**Biaxial strain in the (100) plane and the mean nearest-neighbour distance of Sc2Ge2O7 (C2/m)**

The question here is at which biaxial strain in the (100) plane the mean nearest-neighbour distance of Sc2Ge2O7 (C2/m) comes within 0.0010 Å of 1.8236 Å. I answered it with optB88-vdW calculations in CP2K. Calculations are possible at -3, -1.5, 0, +1.5 and +3 % only, and at no other setting.

The first run, at −3 %, gives 1.8153 Å. The current value is too low. From physics, stretching a crystal usually moves its atoms apart. The next setting is therefore −1.5 %, and there the value is 1.8186 Å. That was the right direction, but not far enough. The next run, at 0 %, gives 1.8235 Å. I accepted this value, since it lies within the tolerance, and made no further runs.